A search is made among 12 crystals that contain oxygen for an elastic constant C44 of 8.51 GPa, within 2.00 GPa. One candidate at a time is calculated, with MACE-MPA-0 in MACE. Values of formation energy from earlier calculations are given for each candidate in the table below.

| candidate | structure | formation energy (eV/atom) |
|---|---|---|
| YGe3H3O6 | R3m | -1.54 |
| Ba2TaPbO6 | P4/mmm | -2.53 |
| LuCuO2 | R-3m | -2.60 |
| AlGa3Ag4O8 | P-3m1 | -1.55 |
| Sr2TiReO6 | Fm-3m | -2.74 |
| InCuIr4O8 | F-43m | -0.70 |
| CaGa2Si2O8 | P-3c1 | -2.71 |
| Be3HgO4 | I-42m | -1.99 |
| GaCuO2 | P3m1 | -1.16 |
| Lu3GaO6 | R3 | -3.32 |
| Cd4SiGeO8 | I-4 | -1.73 |
| LiRhO2 | R-3m | -1.33 |

Earlier results for crystals that contain oxygen show that those with a higher formation energy mostly have a lower elastic constant C44. This was used to guide the choice.

The first candidate is Be3HgO4, with an elastic constant C44 of 84.68 GPa. To bring the result down, GaCuO2 is calculated next, with a higher formation energy of -1.16 eV/atom. It gives 8.70 GPa. The target of 8.51 GPa is met by this crystal. The search is complete after two runs.